At which biaxial strain in the (001) plane does the volume per atom of Si2CN4 (Aea2) reach 12.78 Å³, within 0.05 Å³? This is determined here through PBEsol calculations in Quantum ESPRESSO. Only the settings -2.4, -1.2, 0, +1.2 and +2.4 % are accessible to the calculations.

A first calculation is made at +1.2 %, with the result 13.60 Å³.
At this stage the result is too high. It is known that stretching a crystal usually gives it more volume. The search therefore moves to 0 %, where the value is 13.37 Å³.
On a linear estimate from the last two runs, about −3.1 % is required. The run at −2.4 %, closest to this, gives 12.78 Å³.
The value is sufficiently close to the target of 12.78 Å³, and the search is complete after three runs.